The density across crystals of space group P-6m2 and the search for a chosen value

This section seeks, among 13 crystals of space group P-6m2, a crystal whose density equals 12.29 g/cm³ to within 0.40 g/cm³, with each candidate calculated in turn using PET-OMAD-S as implemented in UPET.

For all candidates the mean atomic mass is known in advance, as the following table shows.

| candidate | mean atomic mass (u) |
|---|---|
| WMo3N4 | 66 |
| MgVCu2O4 | 33 |
| K10N3Cl | 33 |
| LiCo6P4 | 44 |
| GaRu3Ge2 | 86 |
| ScTi6Nb | 53 |
| LuMg6Sc | 46 |
| NbIr6W | 179 |
| ZnHgPd6 | 113 |
| HfAlRu3N3 | 69 |
| ZrTaCu2 | 100 |
| Ta3VN4 | 81 |
| HfTi3 | 81 |

Previous results for crystals of space group P-6m2 suggest a common trend: where the mean atomic mass is higher, the density is mostly higher as well, and the search draws on this.

For the first candidate, ScTi6Nb, the result is 5.05 g/cm³.

With the value too low, the next choice is ZnHgPd6, which has a higher mean atomic mass of 113 u and gives 12.52 g/cm³.

With this result, the crystal in question is identified as the one that was sought, after two runs in total.